### Crystals of space group R3m: search for a crystal with the required volume per atom

The objective was a volume per atom of 24.4 Å³, within 0.5 Å³, from one of 10 crystals of space group R3m. Candidates were calculated one after another in UPET with PET-OMAD-S. Known values of the mean atomic mass for the candidates are tabulated below.

| candidate | mean atomic mass (u) |
|---|---|
| Zr3HfC3N | 62.78 |
| Zn3Hg2SeS4 | 80.45 |
| Co2Ni2RuSi10 | 41.14 |
| Mg4TeSeS2 | 45.99 |
| HgSbAs | 132.42 |
| Li2Zn | 26.42 |
| LiAlPI | 47.95 |
| Si3Ge3Sn2 | 67.45 |
| Ga2In5As6N | 84.08 |
| In7SbAs6 | 98.22 |

Among crystals of space group R3m, earlier data showed mean atomic mass and volume per atom mostly rising together: a higher mean atomic mass usually meant a larger volume per atom. Candidates were picked accordingly.

The initial candidate, HgSbAs, yielded a volume per atom of 26.4 Å³.

Too high. The next candidate, Ga2In5As6N, had a lower mean atomic mass (84.08 u) and gave 24.7 Å³.

The requirement was met, and no further crystals were examined.